Search over share of S replaced by Se for a target lattice parameter c of ZnS (wurtzite)

Target: a lattice parameter c of 6.2557 Å (within 0.0200 Å) for ZnS (wurtzite). The share of S replaced by Se is varied and each setting is calculated with PBEsol in VASP 6.6.1. Calculations are available only at 0, 16.7, 50, 83.3 and 100 %.

Starting at 50 %, the run gives 6.3709 Å. Too high so far. A second run at 100 % fixes the direction and gives 6.5396 Å. A linear estimate through the last two points gives about 16 %, so the next run is at 16.7 %. It yields 6.2641 Å. The result meets the target of 6.2557 Å within the tolerance. The search is complete.

In the following table, the runs are listed in the order in which they were carried out.

| share replaced (%) | c (Å) |
|---|---|
| 50 | 6.3709 |
| 100 | 6.5396 |
| 16.7 | 6.2641 |